From a set of 11 films with (11-20) faces, a crystal with an ionisation energy of 6.44 eV, allowing a deviation of 0.05 eV, is to be found. Each candidate is calculated individually in VASP 6.6.1 at the PBE level. The geometries are those obtained from an earlier relaxation with PBEsol. Values of band gap from earlier calculations are given for each candidate in the following table.

| candidate | crystal structure | film | band gap (eV) |
|---|---|---|---|
| Sc2TeSeO(11-20) | R3m | 5.5 Å | 1.4 |
| MnZnSe2(11-20) | P3m1 | 8.1 Å | 0.5 |
| LiNbO2(11-20) | P6_3/mmc | 7.2 Å | 0.4 |
| SiGe(11-20) | P3m1 | 3.9 Å, H-capped | 2.1 |
| ZnSiN2(11-20) | R-3m | 8.5 Å | 1.3 |
| ScAl2P3(11-20) | P-6m2 | 3.6 Å | 0.5 |
| Zn2SeS(11-20) | R3m | 7.8 Å | 2.2 |
| ZnSiP2(11-20) | P3m1 | 7.5 Å | 0.5 |
| SiGe2Pb(11-20) | R3m | 4.2 Å | 0.3 |
| AlH3(11-20) | R-3c | 4.4 Å | 3.1 |
| GaAlAs2(11-20) | R3m | 6.0 Å | 0.2 |

Earlier results for films with (11-20) faces show that those with a larger band gap mostly have a higher ionisation energy. This is used to guide the choice of candidates.

The calculation of Sc2TeSeO(11-20) is carried out first and gives 5.04 eV. This result is below the target, so a crystal with a larger band gap is taken next: AlH3(11-20), whose band gap is 3.1 eV. It gives 6.43 eV. The target is thereby met within the tolerance, and this crystal is taken as the one looked for.